## Which of the crystals of space group P-4m2 comes closest to a target c-axis lattice thermal conductivity at 300 K?

Which of 10 crystals of space group P-4m2 has a c-axis lattice thermal conductivity at 300 K of 199 W/(m K), within 2 W/(m K)? The c-axis lattice thermal conductivity at 300 K is calculated with PBEsol in Quantum ESPRESSO 7.5, one candidate at a time. Earlier calculations give the transverse speed of sound of each candidate, listed in the table below.

```
candidate  transverse speed of sound (km/s)
GaAlP2                                  3.9
ScGaN2                                  3.3
B2SbAs                                  4.2
Cd2TeSe                                 1.6
YInN2                                   2.4
HfSnC2                                  2.4
ScInN2                                  2.9
Zn2TeS                                  2.3
MgCdTe2                                 1.6
AlBAs2                                  3.8
```

Among crystals of space group P-4m2, a higher transverse speed of sound mostly goes with a higher c-axis lattice thermal conductivity at 300 K, according to earlier results. This helps us choose the next candidate.

A calculation for HfSnC2 comes first and yields 46 W/(m K). We are below the target, so we move to GaAlP2, with a higher transverse speed of sound of 3.9 km/s. Its result is 42 W/(m K). Here the guide fails, since GaAlP2 moved away from the target. The transverse speed of sound is only part of the story, so we keep searching. Since the value is too low, we look for a higher transverse speed of sound. B2SbAs, at 4.2 km/s, gives 200 W/(m K). This is the crystal we were looking for, so the search ends after three runs.